Control of the strain normal to the plane of Li2AgAuSn2 (P-6m2) through the biaxial strain in the (0001) plane

To find the biaxial strain in the (0001) plane that gives Li2AgAuSn2 (P-6m2) a strain normal to the plane of 0.77 % within 0.10 %, I ran a series of LDA calculations with VASP. I could run the calculations only at the following settings: -2, -1, +1 and +2 %.

A first run at −1 % resulted in 0.38 %. The last result was too low, and because a crystal that is stretched in a plane usually gets thinner across it, the following run used −2 %. It returned 0.74 %. This falls within the tolerance, and the search was complete.